This entry searches for the pressure at which the density of W2MoS9 (Cmmm) is 3.97 g/cm³, allowing 0.01 g/cm³. GFN1-xTB calculations in tblite supply the values. The setup allows runs at 0, 1, 2, 3 and 4 GPa, with no settings in between or beyond these.

I start at 2 GPa, which gives 3.88 g/cm³. The value so far is too low. Since pressure raises the density, the next run moves to 3 GPa, which gives 3.92 g/cm³.

A linear estimate from the last two points puts the target near 4.3 GPa. I run at 4 GPa, the closest setting, and get 3.97 g/cm³. The target of 3.97 g/cm³ is now met within the tolerance, so the search ends after three runs.